I want to find, among 11 films that contain selenium, one with an ionisation energy of 5.791 eV within 0.060 eV. Each candidate is calculated separately with PBEsol in GPAW.

The table below shows the mean nearest-neighbour distance for every candidate, taken from earlier calculations.

<table>
<tr><th>candidate</th><th>crystal structure</th><th>film</th><th>mean nearest-neighbour distance (Å)</th></tr>
<tr><td>AlAgSeS(010)</td><td>Cc</td><td>8.2 Å</td><td>2.3478</td></tr>
<tr><td>Sn2TeSe(11-20)</td><td>R-3m</td><td>8.7 Å</td><td>2.8187</td></tr>
<tr><td>Ge2SnTe2Se(11-20)</td><td>P3m1</td><td>8.3 Å</td><td>2.7077</td></tr>
<tr><td>Zn3BeSeS3(11-20)</td><td>P3m1</td><td>3.7 Å</td><td>2.1722</td></tr>
<tr><td>Tl3AsSe3(11-20)</td><td>R3m</td><td>9.8 Å</td><td>2.6625</td></tr>
<tr><td>K4TeSe(11-20)</td><td>R-3m</td><td>5.6 Å</td><td>3.2135</td></tr>
<tr><td>Ga2SeS2(010)</td><td>Cc</td><td>9.8 Å</td><td>2.3086</td></tr>
<tr><td>LiAgSe(100)</td><td>P2_1</td><td>12.3 Å</td><td>2.5370</td></tr>
<tr><td>SnPbSeS(11-20)</td><td>P3m1</td><td>4.1 Å</td><td>2.6794</td></tr>
<tr><td>InCuSeS(010)</td><td>Cc</td><td>4.0 Å</td><td>2.3335</td></tr>
<tr><td>Sn2PbSe2S(10-10)</td><td>P-3m1</td><td>10.9 Å</td><td>2.7692</td></tr>
</table>

I choose using a trend from earlier results for films that contain selenium: where the mean nearest-neighbour distance is larger, the ionisation energy is mostly lower.

First I calculate Zn3BeSeS3(11-20): 6.380 eV. To bring the value down I need a larger mean nearest-neighbour distance, so I calculate AlAgSeS(010) (2.3478 Å) and find 5.769 eV. This is the crystal I was looking for, found after two runs.